Among 11 crystals that contain tantalum, which one reaches a formation energy of −2.7754 eV/atom within 0.1000 eV/atom? MACE-MPA-0 calculations in MACE test one candidate at a time. The mean nearest-neighbour distance of each candidate is known from earlier calculations and is listed below.

```json
[
  {"candidate": "TaNb3C2N2", "structure": "Pm", "mean nearest-neighbour distance (Å)": 2.222},
  {"candidate": "Na2Li2TaNb3O12", "structure": "R3", "mean nearest-neighbour distance (Å)": 1.981},
  {"candidate": "Ta2MoN3", "structure": "P-62m", "mean nearest-neighbour distance (Å)": 2.040},
  {"candidate": "TaReMo2P4", "structure": "Pmm2", "mean nearest-neighbour distance (Å)": 2.431},
  {"candidate": "K2SrTa2O7", "structure": "I4/mmm", "mean nearest-neighbour distance (Å)": 2.171},
  {"candidate": "TaNbC2", "structure": "Cm", "mean nearest-neighbour distance (Å)": 2.259},
  {"candidate": "Ta4C3", "structure": "R3m", "mean nearest-neighbour distance (Å)": 2.192},
  {"candidate": "Zr2TiTaSi4", "structure": "Pmm2", "mean nearest-neighbour distance (Å)": 2.632},
  {"candidate": "TaNbO5", "structure": "Pmn2_1", "mean nearest-neighbour distance (Å)": 1.901},
  {"candidate": "HfTaO4", "structure": "Cmmm", "mean nearest-neighbour distance (Å)": 2.058},
  {"candidate": "TaW3", "structure": "Ama2", "mean nearest-neighbour distance (Å)": 2.619}
]
```

Among crystals that contain tantalum, a larger mean nearest-neighbour distance has mostly gone with a higher formation energy in earlier results, and the search uses this as a guide.

First comes HfTaO4. Its formation energy is −3.1916 eV/atom. The result is too low. A crystal with a larger mean nearest-neighbour distance follows, K2SrTa2O7 at 2.171 Å, and gives −2.9021 eV/atom. Drawing a straight line through the last two results gives a mean nearest-neighbour distance of about 2.220 Å. TaNb3C2N2, with 2.222 Å, lies nearest and yields −0.5900 eV/atom. A straight line through the two latest results gives about 2.174 Å for the mean nearest-neighbour distance. The nearest candidate left, Ta4C3 at 2.192 Å, gives −0.6171 eV/atom. After four runs, no crystal has been found. The results and the guiding rule place the mean nearest-neighbour distance of the wanted crystal between 2.171 Å and 2.192 Å. None of the remaining candidates has a mean nearest-neighbour distance in this interval. The nearest value, −2.9021 eV/atom, belongs to K2SrTa2O7.